At what share of Si replaced by Sn does SiGe (wurtzite) have a Debye temperature of 422.2 K, within 9.0 K? Calculations with PET-MAD-S 1.6 in UPET answer this. Calculations are available only at the following settings: 0, 33.3, 66.7, 83.3 and 100 %.

The search begins at 33.3 %, with a result of 353.7 K. This is too low. A single run does not show which way to go, so a second run is made at 66.7 %. It gives 299.1 K.

The direction was wrong. At 0 %, on the other side, the result is 421.4 K. That result meets the target of 422.2 K within the tolerance, so no further runs are needed.

In the table that follows, each run is given in the order it was carried out.

```
share replaced (%),elastic Debye temperature (K)
33.3,353.7
66.7,299.1
0,421.4
```